Pressure as a control on the volume per atom of GaAs (zinc blende)

We want the volume per atom of GaAs (zinc blende) at 21.8 Å³, within 0.1 Å³. Calculations with PET-OMAD-S in UPET tell us which pressure achieves this. Here the calculation accepts only a few settings, namely 0, 1, 2 and 3 GPa.

We start with 0 GPa and obtain 22.7 Å³. The last value is too high, and pressure lowers the volume per atom. So we step to 2 GPa, where the calculation returns 22.1 Å³. A straight line through the last two runs reaches the target at about 3.0 GPa. The nearest available setting is 3 GPa, which gives 21.8 Å³. We are now within the tolerance, so no further run is needed. The search takes three runs in total.